The aim is an ionisation energy of 5.664 eV, within 0.040 eV, among 11 films with (110) faces. Each candidate gets its own LDA calculation in GPAW. The geometries used here come from an earlier relaxation with PBE. From earlier runs, the band gap of each candidate is as follows.

```
candidate,crystal structure,film,band gap (eV)
InSb(110),zinc blende,11.7 Å,0.40
GaSb(110),–,"9 Å, Sb at the surface",0.45
InP(110),zinc blende,8.4 Å,1.17
SiGe(110),zinc blende,"11.9 Å, H-capped",0.92
TlI(110),rock salt,15.1 Å,2.26
PbS(110),rock salt,12.7 Å,1.04
SiC(110),zinc blende,"13.9 Å, H-capped",1.62
AlAs(110),zinc blende,18.2 Å,0.92
Pb5Se3S2(110),C2/m,8.2 Å,0.98
SrCa2F6(110),–,"10 Å, F at the surface",6.36
Sn(110),diamond,"9.4 Å, H-capped",0.21
```

Earlier results for films with (110) faces show that those with a larger band gap mostly have a higher ionisation energy. This guides the choice among the candidates.

A first calculation on InSb(110) returns 4.753 eV. The result lies below the target, so the search moves to a larger band gap. SiC(110), at 1.62 eV, gives 5.213 eV. The linear estimate from the last two results is a band gap of about 2.82 eV. Of the crystals left, TlI(110), at 2.26 eV, is nearest, and it gives 5.655 eV. Found it. This crystal meets the tolerance after three runs.